### Hunting for a particular formation energy among crystals that contain barium

Among 10 crystals that contain barium, is there one whose formation energy comes to -2.7498 eV/atom, within 0.0500 eV/atom? The formation energy of each candidate is worked out in turn, using PBE in Quantum ESPRESSO 7.5.

Each candidate comes with a known mean atomic mass, listed here:

```
candidate                  mean atomic mass (u)
BaLiF3 (cubic perovskite)                 40.25
BaSrZrSnO6 (Pmm2)                         53.09
Ba3ZrTi2O9 (Amm2)                         49.53
Ba4CdO5 (I4/mmm)                          74.17
Ba2RuSnO6 (P4/mmm)                        59.04
BaHf2PbO6 (P4/mmm)                        79.75
BaTiAl2O6 (R-3)                           33.52
BaBrCl (P4/nmm)                           84.23
BaSc2HfO6 (P4/mmm)                        50.17
BaCuSbF (P4/nmm)                          85.41
```

Previous results for crystals that contain barium suggest a useful rule: where the mean atomic mass is higher, the formation energy is mostly higher too. The search makes use of this. First up is Ba2RuSnO6: its formation energy comes out at -1.9238 eV/atom. Since the value is above the target, a crystal with a lower mean atomic mass comes next. BaTiAl2O6, whose mean atomic mass is 33.52 u, yields -2.9843 eV/atom. A linear estimate from the two latest results places the target at about 39.16 u in mean atomic mass. BaLiF3, at 40.25 u, is the closest remaining candidate, giving -3.4865 eV/atom. Here the rule of thumb fails: the value for BaLiF3 moves away from the target, so the mean atomic mass cannot be all that matters. The search carries on. To bring the value up, the next choice has a higher mean atomic mass: BaSrZrSnO6, at 53.09 u, giving -2.7314 eV/atom. This crystal is the one the search set out to find.